Strain along [010] under uniaxial stress required for a specified density in Ge2N2O (Imm2)

Objective: find the strain along [010] under uniaxial stress at which the density of Ge2N2O (Imm2) reaches 4.364 g/cm³, within 0.008 g/cm³. Method: PBE calculations in Quantum ESPRESSO. The set of permitted settings is -3, -1.5, 0, +1.5 and +3 %. Runs outside this set are not possible.

The first run, at 0 %, gives 4.405 g/cm³. Stretching a crystal usually lowers its density. With the value too high, this points to +3 % as the next setting. Result: 4.329 g/cm³. A straight line through the last two runs reaches the target at about +1.6 %. The nearest available setting is +1.5 %, which gives 4.365 g/cm³. The target of 4.364 g/cm³ is met within tolerance, and the search stops here.